## Searching crystals of four elements for a target effective electron mass

Question: which of 11 crystals of four elements reaches an effective electron mass of 0.39 mₑ, within 0.06 mₑ? Candidates are taken one by one and calculated with PBEsol in VASP 6.6.1.

Earlier calculations give the following values of band gap for the candidates.

| candidate | structure | band gap (eV) |
|---|---|---|
| Si2SnPbO8 | Pm | 0.8 |
| BaSrHf2O6 | Fm-3m | 3.6 |
| Rb2Mg2SbP | P4mm | 1.1 |
| SrW2PbO8 | I-4 | 3.4 |
| YScGa2O6 | P2_1/c | 2.3 |
| NaYBr2Cl2 | R3m | 3.8 |
| Li2TaNbO6 | P4/m | 2.0 |
| Al2GaIn5N8 | Cm | 0.5 |
| LaIn2BiO6 | Pmn2_1 | 2.8 |
| Rb2KCrF6 | Fm-3m | 2.4 |
| AlGaCu2O4 | P312 | 1.5 |

The choice is guided by a trend seen earlier for crystals of four elements. Those with a larger band gap mostly show a larger effective electron mass.

Candidate 1 is SrW2PbO8. The calculation gives 1.42 mₑ. That is above the target, so the next candidate has a smaller band gap: Li2TaNbO6, at 2.0 eV. It gives 0.44 mₑ. Since this lies within the tolerance, the search ends with this crystal.